## The density of NaTlO2 (R-3m) as a function of the biaxial strain in the (0001) plane

In this section I look for the biaxial strain in the (0001) plane that brings the density of NaTlO2 (R-3m) to 8.294 g/cm³, within 0.020 g/cm³, with calculations done in SIESTA at the PBEsol+D3(BJ) level. Only the settings -3, -2, -1 and 0 % were available for the runs.

Starting at 0 %, the calculation returns 8.140 g/cm³. It is known that stretching a crystal usually lowers its density. As the current value was too low, this pointed towards −1 %, and that run returned 8.240 g/cm³. The last two runs give a straight line that meets the target at roughly −1.5 %, and the run at the closest available setting, −2 %, gives 8.339 g/cm³. Neither −2 % nor −1 % meets the tolerance, although the target of 8.294 g/cm³ lies between their results and the two settings are neighbours. The closest result is 8.339 g/cm³, from −2 %. Drawing a straight line between both results gives about −1.5 % for the target.